In this example we search 8 crystals of space group I4/mmm for one with a density of 6.9 g/cm³, within 0.2 g/cm³. Each candidate's density is calculated in turn with PW91 in GPAW.

The following table gives the mean atomic mass of each candidate. These values are already known.

```
candidate  mean atomic mass (u)
YNi2B2C                      40
Li3In                        34
Li3Pd                        32
Li3Ag                        32
NbNi3                        67
Bi2TeO2                     116
TiAl3                        32
K2PdF4                       37
```

For crystals of space group I4/mmm, earlier results suggest that the density is mostly higher where the mean atomic mass is higher. This is our guide in choosing the next candidate. First, Li3Ag: the calculation gives 3.2 g/cm³. That falls short of the target, so we choose a candidate with a higher mean atomic mass, namely NbNi3 at 67 u. The calculation gives 9.0 g/cm³. We are above the target, so we go to YNi2B2C, whose mean atomic mass is lower at 40 u. This gives 6.1 g/cm³. It is worth pausing to see why we stop here. The guiding rule, together with what we have calculated, tells us that mean atomic mass ought to lie between 40 u and 67 u. When we check the remaining candidates, none of them does. The best result we obtained was for YNi2B2C, at 6.1 g/cm³, after three runs in all.